# Finding the biaxial strain in the (0001) plane that gives ZrMoN2 (P-3m1) the wanted volume per atom

At which biaxial strain in the (0001) plane does the volume per atom of ZrMoN2 (P-3m1) reach 10.44 Å³, within 0.04 Å³? Calculations with PBE in VASP are used to find out. No setting other than -4.5, -3, -1.5 and 0 % is available for a run.

At -3 %, the starting point, the result is 10.67 Å³. The value so far is too high. Since stretching a crystal usually gives it more volume, the next setting is -4.5 %. It gives 10.42 Å³. With the target at 10.44 Å³, the result falls within the tolerance. The search therefore stops. For exactly 10.44 Å³, interpolation between the runs suggests a setting of about -4.38 %.